For Mo2TeS3 (P3m1), we search for the strain along [0001] under uniaxial stress that gives a volume per atom of 18.894 Å³ within 0.030 Å³. The runs use PBE+D3(BJ) in VASP. Calculations are available only at -1.5, -0.75, 0, +0.75 and +1.5 %.

At +1.5 %, the result is 19.019 Å³. The value so far is too high. Since stretching a crystal usually gives it more volume, the next run uses 0 %. It gives 18.763 Å³. A straight line through the last two points meets the target near +0.77 %. We take +0.75 %, the nearest setting, which gives 18.890 Å³. The result lies within the tolerance. The search ends after three runs.